## Biaxial strain in the (010) plane and the volume per atom of TiNbV2O8 (C2/m)

This section determines, by PBE calculations in VASP, the biaxial strain in the (010) plane for which the volume per atom of TiNbV2O8 (C2/m) is 10.906 Å³, within 0.020 Å³. Runs are restricted to the settings 0, +0.8, +1.6 and +2.4 %.

A first calculation at 0 % gives a value of 10.785 Å³.

At this stage the result was too low. It is known that stretching a crystal usually gives it more volume. Accordingly, the search moved to +1.6 %, where the calculated value was 11.030 Å³.

Drawing a straight line through the two latest results gives about +0.79 % for the target. The run is made at +0.8 %, the nearest available setting, and yields 10.906 Å³.

This result lies within the tolerance, and the search ended.

The runs described above are listed in the following table in the order in which they were carried out.

| strain (%) | volume per atom (Å³) |
|---|---|
| 0 | 10.785 |
| 1.6 | 11.030 |
| 0.8 | 10.906 |